Selecting from crystals of space group I-42d that contain nitrogen by Young's modulus

Given 8 crystals of space group I-42d that contain nitrogen, we look for one whose Young's modulus equals 216.4 GPa within 7.0 GPa, calculating candidates one by one with PET-MAD-S 1.6 in UPET 0.3.1. Earlier calculations give the following values of formation energy for the candidates.

| candidate | formation energy (eV/atom) |
|---|---|
| Hf2SiN4 | -1.63 |
| NaSbN2 | 0.06 |
| Ge2SnN4 | 0.00 |
| CuBiN2 | 0.83 |
| GeSn2N4 | 0.10 |
| Hf2GeN4 | -1.26 |
| CuAsN2 | 0.37 |
| CuSbN2 | 0.50 |

The choice is guided by a trend seen in earlier results for crystals of space group I-42d that contain nitrogen: a higher formation energy mostly comes with a lower Young's modulus.

Start with CuAsN2. The result is 197.6 GPa. This is too low, so a crystal with a lower formation energy is tried next: GeSn2N4, whose formation energy is 0.10 eV/atom. It gives 157.9 GPa. GeSn2N4 does not follow the expected trend, and its result lies further from the target. Factors other than the formation energy play a part. We continue. To bring the value up I go to a lower formation energy: Ge2SnN4 at 0.00 eV/atom gives 213.6 GPa. This crystal is the one sought, and the search ends.